## Isotopically pure lattice thermal conductivity at 300 K of SrS (rock salt) as a function of biaxial strain in the (111) plane

Target for SrS (rock salt): isotopically pure lattice thermal conductivity at 300 K of 9.18 W/(m K), tolerance 0.30 W/(m K). The setting varied is biaxial strain in the (111) plane. Calculations use PBEsol in Quantum ESPRESSO 7.5. Runs are possible only at 0, +1.5, +3 and +4.5 %.

The starting run, at 0 %, yields 12.86 W/(m K). Too high on the first run, which already used an extreme setting. The search can only continue on the opposite side. +3 % gives 9.07 W/(m K). This result is close enough to 9.18 W/(m K), and the search ends.